Finding the share of In replaced by B at which InAlN2 (Cm) reaches a set electronic permittivity

For InAlN2 (Cm), the electronic permittivity depends on the share of In replaced by B. Runs with PBEsol in VASP find the share of In replaced by B that gives 6.09, within 0.06. Runs are possible only at 0, 33.3, 66.7 and 100 %.

Run 1 is at 33.3 %. It gives 5.83. Too low. With one run, the way to go is unclear. The second run, at 100 %, gives 4.79.

This moved away from the target. Going the other way, to 0 %, gives 6.09. This matches 6.09 within the tolerance. The search stops after three runs.